**Selection of a crystal with a chosen longitudinal speed of sound from crystals of space group I-4 that contain phosphorus**

This search runs through 9 crystals of space group I-4 that contain phosphorus to find a longitudinal speed of sound of 4.5 km/s, allowing 0.1 km/s. Calculations with GFN1-xTB in tblite 0.8.0 are done for one crystal at a time. Earlier calculations provide the following volume per atom for the candidates.

```
candidate	volume per atom (Å³)
Al4GaAs4P	22.0
In5SbP4	27.8
Al4As2PN	18.6
In5As4P	27.8
Al4GaAsP4	21.6
Al5AsP4	21.4
Al5SbP4	21.9
Al4GaP5	21.6
In4As2PN	24.2
```

In earlier results for crystals of space group I-4 that contain phosphorus, the volume per atom and the longitudinal speed of sound mostly move in opposite directions: a larger volume per atom comes with a lower longitudinal speed of sound. The search uses this.

The calculation for Al4As2PN, the first candidate, yields 6.0 km/s. This is too high, so a crystal with a larger volume per atom is next: Al4GaAs4P, with 22.0 Å³. It gives 5.3 km/s. The value lies above the target. Next comes In4As2PN, which has a larger volume per atom, namely 24.2 Å³, and gives 3.9 km/s. No crystal was found. The volume per atom sought lies between 22.0 Å³ and 24.2 Å³, according to the results obtained and the rule that directed the search. There is no untried candidate within these bounds. Of the crystals computed in three runs, In4As2PN came closest, with 3.9 km/s.